**Tuning the density of SnC (P6_3mc) through the strain along [0001] under uniaxial stress**

The question was what strain along [0001] under uniaxial stress brings the density of SnC (P6_3mc) to 6.78 g/cm³, give or take 0.01 g/cm³. I searched for the answer with PBEsol in VASP 6.6.1. Any run I do has to be at one of -1.6, -0.8, 0, +0.8 and +1.6 %, as no other settings are possible.

Starting at +1.6 %, I got a value of 6.74 g/cm³. The value so far was too low. Since stretching a crystal usually lowers its density, I knew which side to go to, and the next run at +0.8 % gave 6.78 g/cm³. This is close enough to 6.78 g/cm³, and the search ended with that run.